## Locating the target ionisation energy in a screen of films with (001) faces that contain sulfur

We look for a crystal among 13 films with (001) faces that contain sulfur with an ionisation energy of 5.84 eV, to within 0.09 eV. Each run covers one candidate, with PBE in Quantum ESPRESSO 7.5. Known band gap of the candidates, from earlier calculations:

| candidate | crystal structure | film | band gap (eV) |
|---|---|---|---|
| ZrSO(001) | P2_13 | 5.7 Å | 2.337 |
| OsS2(001) | Pa-3 | 5.7 Å | 0.516 |
| Co2SbAsS2(001) | P2_1 | 11.5 Å | 0.241 |
| Hf2S3O(001) | P2_1 | 13.1 Å | 1.539 |
| WSBr(001) | F-43m | 5.0 Å | 0.252 |
| Na4SnS4(001) | P-42_1c | 10.5 Å | 2.045 |
| MgS(001) | rock salt | 10.4 Å | 2.913 |
| CoSbS(001) | P2_13 | 11.7 Å | 0.169 |
| Ge5S2O8(001) | – | 9 Å, S at the surface | 1.478 |
| Si2SO3(001) | – | 7 Å, S at the surface | 2.864 |
| BiS2(001) | C2/m | 13.2 Å | 1.202 |
| SnS2(001) | Fd-3m | 7.9 Å | 0.945 |
| PtSiS(001) | P2_13 | 11.7 Å | 0.575 |

Among films with (001) faces that contain sulfur, a larger band gap has mostly gone with a higher ionisation energy in earlier results, and the choice follows this. Run 1, OsS2(001): 4.92 eV. Since the value is too low, we pick Hf2S3O(001), whose band gap is larger at 1.539 eV. The result is 5.37 eV. A linear estimate from the last two results places the target near a band gap of 2.607 eV. The closest remaining candidate is Si2SO3(001), at 2.864 eV, which gives 7.05 eV. A straight line through the last two results puts the target at a band gap of about 1.910 eV. Of the remaining candidates, Na4SnS4(001) comes nearest (2.045 eV) and gives 5.88 eV. The target of 5.84 eV is met, and the search ends with this crystal.